For SiGe (Pmma), the question is which biaxial strain in the (010) plane gives a volume per atom of 21.60 Å³ within 0.05 Å³. Each run is an LDA calculation in CP2K. The answer is limited to the computed settings, which are 0, +1, +2 and +3 %.

The first run, at 0 %, gives 20.60 Å³.

The current result is too low, and stretching a crystal usually gives it more volume. The search therefore moves to +2 %. This gives 21.27 Å³.

By linear estimate from the last two runs, the target lies near +3.0 %. The run at +3 %, the closest setting available, gives 21.60 Å³.

The result lies within the tolerance, and the search stops here.